Here, 9 crystals of space group P4/mmm are candidates for a longitudinal speed of sound of 3.326 km/s, with a tolerance of 0.100 km/s. Their longitudinal speeds of sound are calculated singly with PBEsol, run in VASP, until one fits.

Earlier calculations provide the volume per atom of each candidate, as listed below.

<table>
<tr><th>candidate</th><th>volume per atom (Å³)</th></tr>
<tr><td>CaMg2PN</td><td>16.4</td></tr>
<tr><td>SrCaS2</td><td>24.7</td></tr>
<tr><td>AlIrMo2</td><td>14.7</td></tr>
<tr><td>MgHgTe2</td><td>26.7</td></tr>
<tr><td>K2PtBr4</td><td>33.1</td></tr>
<tr><td>Ni4CuAgSn2</td><td>13.5</td></tr>
<tr><td>BaHfZn2</td><td>22.6</td></tr>
<tr><td>BaNaTa2O6</td><td>13.0</td></tr>
<tr><td>LiNiH2</td><td>6.2</td></tr>
</table>

The choice of candidates is guided by a trend seen in earlier results for crystals of space group P4/mmm, in which a larger volume per atom is mostly accompanied by a lower longitudinal speed of sound.

For K2PtBr4, the first crystal examined, the result is 2.252 km/s. Since the value is too low, the next candidate should have a smaller volume per atom. MgHgTe2, with 26.7 Å³, gives 3.389 km/s. The result identifies this crystal as the one sought, which concludes the search.